### Finding the biaxial strain in the (001) plane that gives AgP2 (P2_1/c) a chosen strain normal to the plane

The question here is at which biaxial strain in the (001) plane the strain normal to the plane of AgP2 (P2_1/c) reaches -1.13 %, within 0.20 %. I answered it with PET-MAD-S 1.6 calculations in UPET 0.3.1. The set of possible settings is -2, -1, +1 and +2 %, and no others can be run.

The first calculation is at -2 %. The result is 2.51 %. So far the result is too high. Since a crystal that is stretched in a plane usually gets thinner across it, the next setting should be +1 %. The run with +1 % gives -1.18 %. This value is close enough to -1.13 %. No further runs are needed. Between the runs, an interpolation puts exactly -1.13 % at about +0.96 %.